## Choice of biaxial strain in the (010) plane for a target density in WMo3S8 (Pmm2)

For WMo3S8 (Pmm2), the density is to be brought to 5.76 g/cm³, within 0.02 g/cm³, by choice of biaxial strain in the (010) plane. Each run is a calculation with PBE+D3(BJ) in VASP. Only the following settings are available for calculation: -1.6, -0.8, 0, +0.8 and +1.6 %.

First run: -1.6 %, result 5.98 g/cm³.
With the value too high, the next setting is chosen on the side indicated by physics: stretching a crystal usually lowers its density. This gives 0 %, with the result 5.82 g/cm³.
A line through the last two points meets the target at about +0.60 %. The run at +0.8 %, the nearest setting, yields 5.75 g/cm³.
This meets the target 5.76 g/cm³ within the tolerance. The search ends, having taken three runs.